To determine at which strain along a shortest lattice vector under uniaxial stress the electron affinity of WSeS (single layer) comes to 3.63 eV (within 0.01 eV), we performed a series of PBEsol calculations with Quantum ESPRESSO 7.5. Runs can be carried out only at 0, +1, +2 and +4 %, with no intermediate settings.

A first calculation at 0 % gives a value of 3.56 eV.
With the first run placed at one end of the range of settings and its result too low, all remaining candidates lie on a single side. Among them, +2 % comes next, and it gives 3.71 eV.
From a straight line through the last two points, the target should lie at roughly +0.9 %. The run at +1 %, the nearest setting available, yields 3.63 eV.
The value is within the tolerance, which ends the search.